Using PBEsol in VASP, the lattice parameter c of TaNb3O8 (C2/m) is calculated at several values of the pressure until it comes to 4.790 Å, within 0.010 Å. Possible runs are restricted to the settings 0, 5, 10 and 15 GPa.

Starting at 0 GPa, the value comes out as 4.923 Å.

Current value: too high. Because pressure usually shortens the lattice parameters, the search moves toward 10 GPa. Result: 4.787 Å. That is close enough to the target 4.790 Å, and the search ends after two runs.